The question for TiVSiGe (Pm) is at which biaxial strain in the (010) plane its in-plane stress reaches -1.17 GPa, within 0.20 GPa. We answer it with PBEsol calculations in the unnamed plane-wave code. We can run the calculation at -1.6, -0.8, +0.8 and +1.6 %, but not at settings between these values.

Our first calculation was done at +0.8 %. It gives 1.23 GPa. Our current value was too high. Physics helps here: more stretching needs more tensile stress. That fixes the side of the next setting, -1.6 %, and the run there gave -1.92 GPa. A linear estimate from the two most recent runs gives about -1.03 %. The nearest available setting is -0.8 %, which yields -1.10 GPa. This lies close enough to the target value of -1.17 GPa, so no further runs are needed.